### Screening crystals of space group P1 that contain tellurium for a target band gap

This search aimed to find, among 11 crystals of space group P1 that contain tellurium, one whose band gap came within 0.1 eV of 0.4 eV. Each candidate was calculated in turn with PBE using VASP 6.6.1.

For each candidate, the volume per atom from earlier calculations is collected in the table below.

```
candidate      volume per atom (Å³)
ScAgTeS                       28.90
SiGeTeS3                      27.61
Hf2Sn2TeSe4S3                 34.54
TeSe8                         30.05
Li3VTe4O12                    14.35
Ga4Ag4TeSeS6                  23.58
In2CdTe4                      37.21
Mg2Zn2TeSeS2                  24.80
Te7Se2                        33.36
Li3TaTe4O12                   14.67
Li3NbTe4O12                   14.65
```

Earlier results for crystals of space group P1 that contain tellurium showed that those with a larger volume per atom mostly had a smaller band gap, and this guided the choice of candidates. First, Li3VTe4O12 was calculated, with a result of 1.9 eV. This was too high, so a crystal with a larger volume per atom was tried next: SiGeTeS3, with a volume per atom of 27.61 Å³. It gave 1.5 eV. The value exceeded the target, and In2CdTe4, whose volume per atom of 37.21 Å³ was larger, was calculated next. It gave 0.4 eV. It was thus the crystal the search had aimed at, and no further candidates were examined.